Here we search for the biaxial strain in its plane at which the film height of SnO (single layer) equals 2.28 Å to within 0.01 Å, using SevenNet-0 in SevenNet. Calculations are only available at the following settings: 0, +1, +2 and +4 %.

The first run, at +4 %, gives 2.22 Å.

A first run at the outermost setting gave a value that was too low. The only way to go from there is toward the other end, so we tried +2 % next and got 2.28 Å. That is within the tolerance, so the search stops here.